Using VASP 6.6.1 with PBEsol, I determine which of 10 crystals of space group Cm that contain oxygen has a Young's modulus of 54.8 GPa, to within 6.0 GPa, by calculating one candidate after another. From earlier calculations I already have the formation energy for every candidate:

```
candidate  formation energy (eV/atom)
NaPTeH2O3                      -1.391
KPTeH2O3                       -1.445
CsPTeH2O3                      -1.450
Mg3ZnO4                        -2.429
Mg2TiSiO6                      -2.913
RbPTeH2O3                      -1.445
NbAl2SbO8                      -2.522
KLaC2O6                        -2.213
ScAlO3                         -3.236
Cs2IBrO6                       -0.955
```

Guide for the search: among crystals of space group Cm that contain oxygen, earlier results show that a higher formation energy mostly comes with a lower Young's modulus.

For the first candidate, Cs2IBrO6, the result is 31.5 GPa. Since the result falls short of the target, I choose NaPTeH2O3, with a lower formation energy of -1.391 eV/atom. It yields 30.3 GPa. For NaPTeH2O3, the value went the wrong way, contrary to the rule of thumb, so the formation energy does not decide everything. I go on. With the result below the target, I go to a lower formation energy and calculate CsPTeH2O3 (-1.450 eV/atom). It gives 28.2 GPa. The result for CsPTeH2O3 moved away from the target, against the rule of thumb. The formation energy is clearly not all that counts. I continue the search. With the result below the target, I go to a lower formation energy and calculate KLaC2O6 (-2.213 eV/atom). It gives 50.7 GPa. With this crystal the target is met, and I end the search after four runs.